# Density of AlGaInP3 (P3m1) as a function of biaxial strain in the (10-10) plane

The aim is to find the biaxial strain in the (10-10) plane at which the density of AlGaInP3 (P3m1) reaches 3.893 g/cm³, within 0.007 g/cm³. This is determined from PBEsol calculations in VASP. Results can be obtained for -1, 0, +1 and +2 %, and for no setting in between or beyond.

The initial run is at 0 %. It gives 3.847 g/cm³. The next run uses −1 % and gives 3.897 g/cm³. It was chosen because the value so far is too low and stretching a crystal usually lowers its density. With this result the target of 3.893 g/cm³ is met within the tolerance, after two runs in total. An interpolation between the runs puts the exact value of 3.893 g/cm³ at about −0.92 %.